We want the biaxial strain in the (0001) plane at which V2CoNiSi8 (R3m) has a mean nearest-neighbour distance of 2.3558 Å. A tolerance of 0.0009 Å is allowed. The runs use PBE in VASP. The setting is limited to a fixed set. It can take -1, 0, +1 and +2 %, and nothing in between.

We start at -1 %. The result is 2.3491 Å.

The value so far is too low. Since stretching a crystal usually moves its atoms apart, the next setting is +1 %. It gives 2.3615 Å.

The last two runs define a straight line. It meets the target at roughly +0.1 %. At 0 %, the nearest setting, we get 2.3564 Å.

At 0 % we get 2.3564 Å. This is within the tolerance, so the search ends here after three runs.